What share of Ni replaced by Rh gives AlNi (CsCl type) the lattice parameter a we want?

We want the share of Ni replaced by Rh at which AlNi (CsCl type) has a lattice parameter a of 2.927 Å, to within 0.005 Å, and we find it with PET-OMAD-S calculations in UPET. Runs are possible at 0, 25, 50, 75 and 100 %, and at no other settings.

A first calculation at 0 % yields 2.863 Å. The opening run sat at one end of the range of settings, and its value was too low. With only one direction left to explore, we move to 25 %, which produces 2.899 Å. A straight line through the last two runs reaches the target at about 44 %. The nearest available setting is 50 %, which gives 2.927 Å. That is within the tolerance, so the search ends here after three runs.